A search among crystals of three elements for a given maximum zone-centre phonon frequency without LO shift

Which of 9 crystals of three elements has a maximum zone-centre phonon frequency without LO shift of 619 cm⁻¹, within 10 cm⁻¹? The maximum zone-centre phonon frequency without LO shift is calculated with PET-OMat-S in UPET, one candidate at a time. The mean nearest-neighbour distance of each candidate is known from earlier calculations and is listed below.

\begin{tabular}{lr}
\hline
candidate & mean nearest-neighbour distance (Å) \\
\hline
Mn2FeGe (Ama2) & 2.49 \\
Cd6PbS7 (R3m) & 2.59 \\
Zn3CdSe4 (P3m1) & 2.51 \\
Fe2CoAu (Pmmm) & 2.48 \\
Ni4BC (I422) & 2.11 \\
Li2HgBi (F-43m) & 3.11 \\
ZrTi2N3 (C2/m) & 2.15 \\
Al2NiCu (R3m) & 2.49 \\
PbBi2Te4 (I-4m2) & 3.12 \\
\hline
\end{tabular}

The choice of candidates follows a trend seen in earlier results for crystals of three elements, where a larger mean nearest-neighbour distance mostly goes with a lower maximum zone-centre phonon frequency without LO shift.

Candidate 1 is Li2HgBi, and the result is 217 cm⁻¹.

The result is too low. The next candidate, ZrTi2N3, has a smaller mean nearest-neighbour distance (2.15 Å) and gives 619 cm⁻¹.

This crystal therefore meets the criterion, and the search stops after two runs.